The aim here is to find the strain along [010] under uniaxial stress at which the transverse strain of AlCuBr2Cl2 (Cm) reaches −0.24 %, within 0.05 %. The calculations use PET-OMat-S+D3(BJ) in UPET. The settings available for the runs were -2, -1, +1 and +2 %, and no others.

Starting with +2 %, we get −0.53 %.

The value so far is too low. Since a crystal that is stretched in one direction usually shrinks across it, the next setting should lie on the side that corrects this, so we try −1 %, which gives 0.24 %.

A linear estimate from the last two runs puts the target near +0.9 %, so we run at +1 %, the closest setting available, and get −0.25 %.

With this result inside the tolerance, we can stop the search.